# The pressure at which Hg2TeSe (R-3m) reaches a target density

We search for the pressure that sets the density of Hg2TeSe (R-3m) to 9.60 g/cm³ within 0.01 g/cm³. Each run uses PET-OMat-S in UPET 0.3.1. Calculations are available only at 0, 0.5, 1 and 1.5 GPa.

We begin with 0 GPa, which gives 9.41 g/cm³.

The current result is too low. It is known that pressure raises the density. This points to 1 GPa, which yields 9.60 g/cm³.

It matches 9.60 g/cm³ within the tolerance. The search ends after two runs.